Screening crystals that contain copper for a target formation energy

Among 12 crystals that contain copper, we searched for one with a formation energy of -1.704 eV/atom, within 0.100 eV/atom, calculating one candidate at a time with VASP at the r2SCAN level.

For each candidate, the table below gives the mean nearest-neighbour distance obtained in earlier calculations.

\begin{tabular}{lrr}
\hline
candidate & structure & mean nearest-neighbour distance (Å) \\
\hline
ZnCuS2 & P-4m2 & 2.2744 \\
AlGaCu2Te4 & Pc & 2.5898 \\
Ba2CuWO6 & I4/mmm & 2.1076 \\
CuAgS & Cmcm & 2.3170 \\
La2YCu3O6 & C2/m & 1.9531 \\
NiCu2Ag & P4/mmm & 2.6000 \\
GaCuAu2 & Heusler & 2.7136 \\
BaCuTe2 & P4/nmm & 2.8372 \\
Cu4Ru & R-3m & 2.5349 \\
CdCu2PbTe4 & I-42m & 2.6592 \\
InCuSnBi & P3m1 & 2.7762 \\
CuI & zinc blende & 2.6065 \\
\hline
\end{tabular}

Earlier results for crystals that contain copper show that those with a larger mean nearest-neighbour distance mostly have a higher formation energy. This guides the choice among the candidates.

We began with InCuSnBi, whose formation energy comes out as 0.103 eV/atom.

Being too high, this led us to a candidate with a smaller mean nearest-neighbour distance, namely Ba2CuWO6 (2.1076 Å), for which the calculation gives -2.497 eV/atom.

A linear estimate from the last two results places the target near a mean nearest-neighbour distance of 2.3115 Å. The closest remaining candidate is CuAgS, with 2.3170 Å. It gives -0.189 eV/atom.

On a linear estimate from the two most recent results, the target corresponds to a mean nearest-neighbour distance near 2.1795 Å. The closest remaining candidate is ZnCuS2, at 2.2744 Å. Its result is -0.579 eV/atom.

The search therefore concludes without finding a suitable crystal. According to the guiding rule and the values obtained so far, the mean nearest-neighbour distance of the wanted crystal should lie between 2.1076 Å and 2.2744 Å, but every untried candidate lies outside this window. The nearest value, -2.497 eV/atom, was found for Ba2CuWO6.